# Density across crystals of space group P-6m2 that contain tin and choice of a crystal with the wanted value

Using GPAW 26.7.0 with r2SCAN, the density was computed candidate by candidate to find which of 10 crystals of space group P-6m2 that contain tin comes to 4.649 g/cm³ within 0.300 g/cm³. Each candidate's mean atomic mass, known before the search, is shown below.

```
candidate  mean atomic mass (u)
Cu2AuSn                   110.7
BaAlSn                     94.3
CuAg2Sn                    99.5
CuAu2Sn3                  135.6
AgAu2Sn3                  143.0
Cs2SnPCl                   90.2
Ag3Au3Sn2                 144.0
CuPd2Sn                    98.8
SiSn                       73.4
AgAu2Sn                   155.1
```

The choice of candidates was guided by earlier results for crystals of space group P-6m2 that contain tin, in which those with a higher mean atomic mass mostly show a higher density.

For CuPd2Sn, the first candidate, the result is 9.096 g/cm³.

The value lies above the target. The search therefore moves to SiSn, whose mean atomic mass of 73.4 u is lower, and obtains 4.500 g/cm³.

Thus SiSn is the crystal sought, with 4.500 g/cm³, found in two runs.